Target: a shear modulus of 89.74 GPa, within 3.00 GPa. Candidates: 10 crystals of space group Fmmm that contain molybdenum. Each is calculated with PET-OMAD-S in UPET, one at a time. For each candidate, the volume per atom from earlier calculations is shown in the table.

```
candidate    volume per atom (Å³)
W2MoSi6                    13.342
TiMo4                      15.346
VMo4                       14.857
NbW2Mo2Si10                13.528
TaMoSi                     14.992
NbMo2                      15.979
Ta2WMo2                    16.271
Ta2Mo                      16.802
HfMoSi                     15.879
TiMoSi                     14.516
```

For crystals of space group Fmmm that contain molybdenum, a larger volume per atom mostly goes with a lower shear modulus. The choice of candidate follows this.

A first calculation on VMo4 gives 85.47 GPa.

Too low. Next is NbW2Mo2Si10, whose volume per atom is smaller at 13.528 Å³. The result is 153.48 GPa.

The value is above the target, so we pick a larger volume per atom. TiMoSi has 14.516 Å³ and gives 96.19 GPa.

The search ends without a match. Based on the results so far and the search rule, the wanted crystal should have a volume per atom between 14.516 Å³ and 14.857 Å³. No untried candidate falls in that range. The closest result was for VMo4, at 85.47 GPa.